### Setting the volume per atom of ZrHfPb2O6 (P4mm) by biaxial strain in the (100) plane

Which biaxial strain in the (100) plane gives ZrHfPb2O6 (P4mm) a volume per atom of 14.466 Å³? A deviation of up to 0.030 Å³ is accepted. The volume per atom is calculated with PBEsol in GPAW. The available settings are -1, 0, +1 and +2 %. No others can be computed.

The first setting tried is 0 %. It yields 14.257 Å³. So far the result is too low. We know that stretching a crystal usually gives it more volume. That points to +2 %, which gives 14.642 Å³. A straight line through the last two runs reaches the target near +1.1 %. The nearest available setting is +1 %, which gives 14.450 Å³. This meets the target, 14.466 Å³, within the tolerance. The search took three runs.